The question addressed here is which of 8 crystals of space group Pnma reaches a minimum direct gap of 1.67 eV, with a tolerance of 0.10 eV. It is answered by calculating the minimum direct gap with PBE in VASP, candidate by candidate. The formation energy of each candidate is known from earlier calculations and is listed below.

| candidate | formation energy (eV/atom) |
|---|---|
| Mg3PN | -0.76 |
| GaHO2 | -1.55 |
| BiF3 | -2.44 |
| ZrPbS3 | -1.15 |
| AlGaO3 | -2.24 |
| ZrSO5 | -2.26 |
| AlHO2 | -2.30 |
| LaScO3 | -3.54 |

For crystals of space group Pnma, previous results show a tendency for the minimum direct gap to be smaller where the formation energy is higher. This is used to guide the search.

1. The search begins with AlGaO3, for which the calculated minimum direct gap is 2.45 eV.
2. That is too high, so the next candidate has a higher formation energy: GaHO2, at -1.55 eV/atom. It gives 3.31 eV.
3. With GaHO2, the value departs from the target rather than approaching it, so the formation energy cannot be the sole guide. The search is continued. With the value too high, Mg3PN is chosen next for its higher formation energy of -0.76 eV/atom. The calculation returns 1.61 eV.

This is close enough to the target of 1.67 eV, and the search concludes with this crystal after three runs.